## Screening crystals with the wurtzite structure for a chosen minimum direct gap

In this exercise, the minimum direct gap of 11 crystals with the wurtzite structure is calculated candidate by candidate with SCAN in GPAW 26.7.0, until one is found at 2.91 eV within 0.20 eV. Earlier work has established the volume per atom of all candidates. The values are as follows.

```
candidate  volume per atom (Å³)
SiC                      10.371
SiGe                     21.273
ZnS                      19.337
InP                      25.475
BeTe                     22.431
MgTe                     33.695
GaAs                     22.816
MgO                      11.736
LiCl                     20.351
BeSe                     17.188
BeO                       6.936
```

Among crystals with the wurtzite structure, a larger volume per atom has mostly gone together with a smaller minimum direct gap in earlier results. We use this tendency to choose among the candidates.

We begin with BeO, for which the calculation gives 8.39 eV. Too high a value calls for a larger volume per atom. The next candidate is GaAs, at 22.816 Å³, and it yields 0.74 eV. From a linear estimate based on the last two results, the target should lie at a volume per atom of about 18.311 Å³. The nearest candidate left is ZnS (19.337 Å³), which gives 2.78 eV. This meets the requirement, and the search is complete after three runs.